The aim is to find which of 8 crystals of three elements has a minimum direct gap of 1.64 eV within 0.10 eV. Calculations with HSE06@PBE in GPAW treat the candidates one after the other. A preceding relaxation with PBEsol provides the crystal structures used here. The table below lists the mean atomic mass, which we know in advance for all candidates.

<table>
<tr><th>candidate</th><th>structure</th><th>mean atomic mass (u)</th></tr>
<tr><td>YNbO4</td><td>I-4m2</td><td>41</td></tr>
<tr><td>YTaSe4</td><td>P2/c</td><td>98</td></tr>
<tr><td>Ge2SiN4</td><td>Imma</td><td>33</td></tr>
<tr><td>LiMgAs</td><td>Pnma</td><td>35</td></tr>
<tr><td>AlIn3N4</td><td>Cm</td><td>53</td></tr>
<tr><td>LiNbO3</td><td>P4/mbm</td><td>30</td></tr>
<tr><td>Hf3Ge3N8</td><td>P-6</td><td>62</td></tr>
<tr><td>MgRh2O4</td><td>spinel</td><td>42</td></tr>
</table>

The choice of candidates follows a trend seen in earlier results for crystals of three elements. In these, a higher mean atomic mass usually comes with a smaller minimum direct gap.

The first candidate is LiMgAs, whose minimum direct gap comes out at 1.98 eV.

The result lies above the target, which points to MgRh2O4 with its higher mean atomic mass of 42 u. It yields 2.99 eV.

Contrary to the rule of thumb, MgRh2O4 takes the value further from the target. The mean atomic mass evidently does not decide the outcome alone, and the search goes on. Since the result is too high, the next candidate has a higher mean atomic mass. Hf3Ge3N8 (62 u) gives 2.91 eV.

To bring the value down, we move to YTaSe4, which has a higher mean atomic mass (98 u). Its result is 1.61 eV.

This crystal is therefore the one we look for, and the search ends.